We ask at which pressure the Drude plasma energy of ZnCu (CsCl type) reaches 9.80 eV, within 0.01 eV, and answer with PBE calculations in VASP 6.6.1. Runs are available at 0, 2.5, 5, 7.5 and 10 GPa and at no other setting.

At 0 GPa, the first calculation yields 9.60 eV. Because the first run sits at an extreme setting and falls short of the target, every remaining candidate lies on one side of it. The next run uses 5 GPa and yields 9.73 eV. A straight line through the two latest points meets the target near 7.7 GPa. At 7.5 GPa, the closest available setting, we obtain 9.78 eV. Still short of the target, we push on in the same direction to 10 GPa, which gives 9.84 eV. The search ends without a suitable setting. The target of 9.80 eV lies between the results for 7.5 GPa and 10 GPa, which are neighbours, but neither falls within the tolerance. The closest is 7.5 GPa, with 9.78 eV, and a straight line between the two results reaches the target at about 8.3 GPa.